Formation energy across crystals of three elements

This page tracks a search among 12 crystals of three elements. The goal is a formation energy of -1.46 eV/atom, give or take 0.07 eV/atom. Candidates are calculated one by one with MACE-MPA-0 in MACE 0.3.16. Each candidate comes with a known mean atomic mass, shown here.

```
candidate                 mean atomic mass (u)
YZn2Cu (Heusler)                            71
Ni4Bi3Sb (P-6m2)                           123
MgCd5O6 (P31m)                              57
Sc3In2N5 (R-3m)                             43
LiTlCl3 (Fm-3m)                             64
KNbO3 (cubic perovskite)                    36
Hf5B4N (R-3m)                               95
SnPb3Te4 (Pm-3m)                           156
Co2Ni3Si10 (I4/mmm)                         38
Al5Sb4As (I-4)                              70
BaBiO3 (P2_1/c)                             79
Sr3SiO (Imma)                               61
```

The choice is guided by earlier results for crystals of three elements. They show that a higher mean atomic mass mostly comes with a higher formation energy. The first candidate is YZn2Cu. Its formation energy comes out as -0.23 eV/atom. This is too high. So we pick a crystal with a lower mean atomic mass: KNbO3, at 36 u. It gives -2.59 eV/atom. A linear estimate from the last two points suggests a mean atomic mass near 53 u. The closest remaining crystal is MgCd5O6, at 57 u. The result is -1.41 eV/atom. This is the crystal the search was after. It took three runs to find it.